The task is to pick, from 15 indium-doped crystals, a crystal with a change in volume per atom of 1.01 % within 0.10 %. We calculate the change in volume per atom with PBEsol in VASP, one candidate at a time. Earlier calculations provide the distance to the site's neighbours of each candidate, and we list these values here.

```
candidate    crystal structure                      defect  mean distance to neighbours (Å)
Ge2SiN4                     Cc  In-doped, cell of 28 atoms                            2.059
Nb3Al                    Pm-3n  In-doped, cell of 32 atoms                            2.945
Hf3Si3N8                    C2  In-doped, cell of 28 atoms                            2.206
MgCdSn2P4                  I-4  In-doped, cell of 32 atoms                            2.563
Sc2AgGeN4                P-6m2  In-doped, cell of 32 atoms                            2.226
NbSiC2                     R3m  In-doped, cell of 28 atoms                            2.229
CeZr3O8                   Amm2  In-doped, cell of 24 atoms                            2.299
AlN                   P6_3/mmc  In-doped, cell of 32 atoms                            2.132
Al3GaO6                     R3  In-doped, cell of 40 atoms                            2.133
Al2Ga4As3N3               P3m1  In-doped, cell of 36 atoms                            2.292
ZnAl                   WC type  In-doped, cell of 36 atoms                            2.880
Li3Mg3Ag2                 Amm2  In-doped, cell of 32 atoms                            2.967
Si3Ge                   Pmc2_1  In-doped, cell of 32 atoms                            2.536
ZnSnO3                    C2/m  In-doped, cell of 30 atoms                            2.169
Ti3Sb                    Pm-3n  In-doped, cell of 32 atoms                            2.906
```

Since earlier results for indium-doped crystals show that a larger distance to the site's neighbours mostly goes with a smaller change in volume per atom, this trend serves as a guide in the search. The search opens with In-doped Li3Mg3Ag2, whose change in volume per atom is 0.65 %. Since the result is too low, we move to In-doped ZnAl, whose distance to the site's neighbours of 2.880 Å is smaller. Its result is 1.61 %. From a linear estimate based on the last two candidates, a distance to the site's neighbours of about 2.934 Å should meet the target. The nearest remaining crystal is In-doped Nb3Al, with 2.945 Å, and its result is 0.95 %. That settles the search: this crystal is the one that was looked for.